An ionisation energy of 7.183 eV, within 0.060 eV, is sought among 12 films with (111) faces that contain chlorine, calculating the candidates one by one with PBEsol in Quantum ESPRESSO 7.5. Earlier calculations supply the band gap of the candidates, which the table below collects.

| candidate | crystal structure | film | band gap (eV) |
|---|---|---|---|
| CaBrCl(111) | – | 8 Å, Br at the surface | 4.88 |
| Sr3Cl2F4(111) | – | 10 Å, Cl at the surface | 5.38 |
| Ge3Cl(111) | – | 10 Å, H-capped, Cl at the surface | 0.24 |
| Cs2SnCl6(111) | Fm-3m | 17.9 Å | 2.70 |
| SrCl2(111) | fluorite | 4.0 Å | 5.06 |
| CaClF(111) | – | 8 Å, F at the surface | 4.74 |
| Cs2GeCl6(111) | Fm-3m | 11.8 Å | 2.31 |
| CaCl2(111) | fluorite | 11.5 Å | 5.02 |
| CaICl(111) | – | 8 Å, I at the surface | 4.22 |
| Ge4Cl(111) | – | 13 Å, H-capped, Cl at the surface | 0.19 |
| BaCl2(111) | fluorite | 16.7 Å | 5.45 |
| Si3Cl(111) | – | 9 Å, H-capped, Cl at the surface | 0.81 |

Among films with (111) faces that contain chlorine, a larger band gap has mostly come with a higher ionisation energy in earlier results, which guides the selection.

Starting with CaClF(111), the result is 6.274 eV. Since the result is too low, BaCl2(111) is taken next, with its larger band gap of 5.45 eV. It gives 7.127 eV. This crystal is therefore the one sought, found after two runs.